Finding the pressure that gives Na3SbS3 (R3c) the effective hole mass we want

We run VASP 6.6.1 with PBEsol on Na3SbS3 (R3c) and change the pressure until the effective hole mass lands on 0.57 mₑ, within 0.03 mₑ. The runs are limited to 0, 2, 4 and 6 GPa, and nothing in between.

At 0 GPa, our first calculation gives 1.14 mₑ. Starting at an end of the range, we get a value that is too high. That leaves one direction to search in. 2 GPa comes next and gives 0.79 mₑ.

The linear estimate from the last two runs puts the target at about 3.3 GPa. So we go to 4 GPa, the nearest setting we have, which gives 0.65 mₑ. We take a linear estimate through the last two runs: about 5.1 GPa. The nearest available setting, 6 GPa, gives 0.57 mₑ. This one lands close enough to 0.57 mₑ, inside the tolerance, and the search ends.